RbYS2 (R-3m): finding the biaxial strain in the (11-20) plane that gives the wanted volume per atom

Our target is a volume per atom of 27.232 Å³ for RbYS2 (R-3m), within 0.080 Å³. We vary the biaxial strain in the (11-20) plane and calculate each setting with PBE in VASP. We restrict the search to -2, -1, 0, +1 and +2 %, since the setup allows runs at these settings only.

At 0 %, the first calculation yields 27.665 Å³. The last run leaves the value too high. It is known that stretching a crystal usually gives it more volume. Accordingly, the next run takes −2 %, giving 26.880 Å³. A linear estimate from the last two runs puts the target near −1.1 %. We run the nearest available setting, −1 %, and get 27.266 Å³. The value is close enough to 27.232 Å³, so no further runs follow.